## Finding the strain along [11-20] under uniaxial stress that gives Al2InN3 (P3m1) a target maximum zone-centre phonon frequency without LO shift

For Al2InN3 (P3m1), the maximum zone-centre phonon frequency without LO shift should come to 761 cm⁻¹, within 1 cm⁻¹. Calculations with PET-OMat-S in UPET 0.3.1 determine the strain along [11-20] under uniaxial stress needed. Calculations are available only at the following settings: 0, +1, +2 and +3 %.

We start at +3 % and obtain 758 cm⁻¹.

The opening run took the outermost setting and fell short of the target. This leaves a single direction open. Moving to +1 % gives 764 cm⁻¹.

The last two runs, joined by a straight line, point to about +2.0 %. The run at +2 %, the nearest setting, gives 761 cm⁻¹.

With this value inside the tolerance, no further runs are needed.